The task was to find the pressure at which the lattice parameter c of TaPbSe2 (P-6m2) reached 9.214 Å, within 0.007 Å. This was answered with calculations using PBEsol in GPAW. Only the settings 0, 1, 2, 3 and 4 GPa were accessible to the calculations.

Starting at 0 GPa, the calculation returned 9.354 Å. The value at that point was too high. Since pressure usually shortens the lattice parameters, the next run used 2 GPa, which gave 9.275 Å.

A straight line through the last two runs reached the target at about 3.5 GPa. The nearest available setting was 4 GPa, which gave 9.210 Å. The value fell within the tolerance around the target of 9.214 Å, which ended the search.

Below, the runs are listed in the order they were made.

| pressure (GPa) | c (Å) |
|---|---|
| 0 | 9.354 |
| 2 | 9.275 |
| 4 | 9.210 |